Using SIESTA 5.4.2 with AM05, we calculate the Fermi velocity of 12 crystals of space group I4/mmm, one at a time, until one reaches 3.41 ×10⁵ m/s within 0.40 ×10⁵ m/s.

From earlier calculations, the candidates have the following values of mean nearest-neighbour distance.

```
candidate,mean nearest-neighbour distance (Å)
Al3Cu,2.744
LiAg3,2.825
Al2Mo,2.674
Zn3Sn,2.872
Zr2Ag,2.988
InCu2,2.589
AlAu2,2.728
Fe2Ni,2.441
Zn3Bi,2.972
Zn3Ge,2.765
Al3Ag,2.844
MoGe2,2.680
```

In earlier results for crystals of space group I4/mmm, candidates with a larger mean nearest-neighbour distance were mostly those with a higher Fermi velocity. This informs which one we try next. The first result, for MoGe2, is 4.06 ×10⁵ m/s. To bring the value down, the search moves to a smaller mean nearest-neighbour distance and takes Al2Mo (2.674 Å), which gives 3.04 ×10⁵ m/s. The search ends here, since this crystal is the one that matches 3.41 ×10⁵ m/s.